This search goes through 12 crystals of four elements one at a time, calculating the band gap with WC in Quantum ESPRESSO, until one reaches 2.4 eV within 0.1 eV. Before the calculations, the structures were relaxed using r2SCAN. The table lists the known mean atomic mass of every candidate.

| candidate | mean atomic mass (u) |
|---|---|
| Sr2NbSnO6 (P4/mmm) | 48 |
| HfSnPb2O6 (P4mm) | 81 |
| TiVW2N2 (C222_1) | 82 |
| Co3Mo3Si2Ge2 (Pm) | 67 |
| K2CaMgF6 (Fm-3m) | 26 |
| YSc2In2N5 (R3m) | 48 |
| Sc3Al3Ga2N8 (Cm) | 29 |
| Ta2PbBi2O9 (I4/mmm) | 81 |
| YInSi2O7 (C2) | 34 |
| CoPt3Si3Ge (Pm) | 100 |
| MgZn3Cd4O8 (P1) | 50 |
| HfIn2CdO6 (P-6m2) | 62 |

Among earlier results for crystals of four elements, those with a higher mean atomic mass mostly have a smaller band gap, which guides the choice here. We began with K2CaMgF6, which gives 6.7 eV. Too high. A higher mean atomic mass should help, so HfSnPb2O6 (81 u) comes next, giving 2.4 eV. So this is the one, and the search is complete after two runs.